For AlRu (CsCl type), we want the biaxial strain in the (110) plane that gives a Fermi velocity of 5.738 ×10⁵ m/s within 0.010 ×10⁵ m/s. Calculations with r2SCAN in the unnamed code settle this. Runs are possible only at the following settings: -1.5, -0.75, 0, +0.75 and +1.5 %.

The first run, at 0 %, gives 5.813 ×10⁵ m/s.

Too high so far, and with one point the direction is unknown. The run at -1.5 % gives 5.921 ×10⁵ m/s.

From the last two runs, a linear estimate places the target at about +1.04 %. At +0.75 %, the nearest available setting, we obtain 5.736 ×10⁵ m/s.

The result lies within the tolerance, and the search is done after three runs.